We want to find, among 11 crystals of space group Pmmm, one whose formation energy is −2.1139 eV/atom to within 0.0800 eV/atom. Each candidate is calculated in turn with PBE in VASP.

From previous calculations we already know the mean nearest-neighbour distance of each candidate. These values are listed here.

\begin{tabular}{lr}
\hline
candidate & mean nearest-neighbour distance (Å) \\
\hline
GaCu2Ag3Pd2 & 2.70 \\
Y2ScAl3N6 & 2.23 \\
HfTaNb2Si4 & 2.62 \\
ZrVSi2 & 2.65 \\
Co3NiSi8 & 2.31 \\
Na3Cu3AsN & 2.24 \\
TiVSi2 & 2.55 \\
FeNiPt2 & 2.66 \\
HfVSi2 & 2.63 \\
SiGeO4 & 1.83 \\
Sr2Zr2Se3O3 & 2.48 \\
\hline
\end{tabular}

Since earlier results for crystals of space group Pmmm show that those with a larger mean nearest-neighbour distance mostly have a higher formation energy, we let the mean nearest-neighbour distance guide which candidate comes next.

Starting with Na3Cu3AsN, the formation energy is 0.2656 eV/atom. The target lies below this value. The next crystal should have a smaller mean nearest-neighbour distance, and SiGeO4, at 1.83 Å, is chosen. Its result is −2.0707 eV/atom. This crystal meets the tolerance, and the search closes after two runs.